Which of 12 crystals of space group R32 that contain oxygen has an effective electron mass of 0.51 mₑ, within 0.03 mₑ? To answer this, we calculated the effective electron mass of the candidates one at a time, with PBE in Quantum ESPRESSO.

For each of the candidates, the band gap is available from previous calculations, as shown below.

| candidate | band gap (eV) |
|---|---|
| ScGaO3 | 3.68 |
| LaYSc2O6 | 3.98 |
| LaYGa2O6 | 3.54 |
| LaGa2BiO6 | 2.39 |
| AlInO3 | 2.37 |
| CdSiO3 | 1.56 |
| LaScAl2O6 | 3.78 |
| ScInO3 | 2.79 |
| LaIn2BO6 | 0.63 |
| MgGeO3 | 2.76 |
| LaSc2BiO6 | 1.87 |
| BaSc2B2O7 | 4.27 |

Earlier results for crystals of space group R32 that contain oxygen show that those with a larger band gap mostly also have a larger effective electron mass, and this was used to guide the choice of candidates.

The search opened with LaScAl2O6, which gave 2.17 mₑ.

This is too high, so we turned next to a crystal with a smaller band gap, namely LaIn2BO6, whose band gap is 0.63 eV. It gave 0.39 mₑ.

This is too low, so we turned next to a crystal with a larger band gap, namely CdSiO3, whose band gap is 1.56 eV. It gave 0.25 mₑ.

Against our expectation, CdSiO3 took us further from the target, which shows that the band gap is not the only factor involved. The search went on nonetheless. As that fell short of the target, LaSc2BiO6 followed, a crystal with a larger band gap (1.87 eV), and it gave 0.51 mₑ.

This is the crystal that was sought, so the search ended here after four runs.